Locating a wanted bulk modulus among crystals of the NiAs type

Among 13 crystals of the NiAs type, the aim is to find a crystal with a bulk modulus of 359.86 GPa, within 4.00 GPa. The calculations use MACE-MPA-0 in MACE and treat one candidate at a time.

Values of the mean nearest-neighbour distance for all candidates come from earlier calculations and are shown here.

| candidate | mean nearest-neighbour distance (Å) |
|---|---|
| AlAs | 2.647 |
| GaAs | 2.693 |
| FePd | 2.690 |
| InN | 2.363 |
| NiS | 2.381 |
| NbSe | 2.641 |
| ScN | 2.254 |
| SmGd | 3.580 |
| NiGe | 2.443 |
| MoN | 2.174 |
| NiSe | 2.509 |
| PtSb | 2.792 |
| NiPd | 2.632 |

Since earlier results for crystals of the NiAs type show that those with a larger mean nearest-neighbour distance mostly have a lower bulk modulus, the mean nearest-neighbour distance of each candidate offered a guide to where its bulk modulus would lie.

1. The first result is that of InN: 168.87 GPa.
2. The result lies below the target. The next candidate therefore has a smaller mean nearest-neighbour distance: MoN, at 2.174 Å, which gives 358.72 GPa.

This matches the target of 359.86 GPa, so the search stops with this crystal.